Pressure as a handle on the lattice parameter a of Si6GeSn (P-42m)

Using SevenNet-0 in SevenNet, we vary the pressure for Si6GeSn (P-42m) until its lattice parameter a comes to 5.54 Å, within 0.01 Å. The set of possible settings is limited to 0, 1.5, 3 and 6 GPa.

Our first run is at 0 GPa. It yields 5.60 Å.
Our value is too high. It is known that pressure usually shortens the lattice parameters. Following that, we try 3 GPa and obtain 5.53 Å.
That meets the target: at 3 GPa, the result is 5.53 Å, after two runs in all.